We ask at which biaxial strain in the (001) plane the volume per atom of Mn3Sn (I4/mmm) reaches 14.064 Å³, within 0.020 Å³, and answer with PBEsol calculations in VASP 6.6.1. Runs are available at 0, +1.2, +2.4 and +3.6 % and at no other setting.

The first run, at 0 %, gives 13.630 Å³.

It is known that stretching a crystal usually gives it more volume. As the present result is too low, the search continues with +1.2 % and finds 13.788 Å³.

The linear estimate from the last two runs points to about +3.3 %, so we run at +3.6 %, the closest available setting. It yields 14.062 Å³.

This is within the tolerance, so the search ends.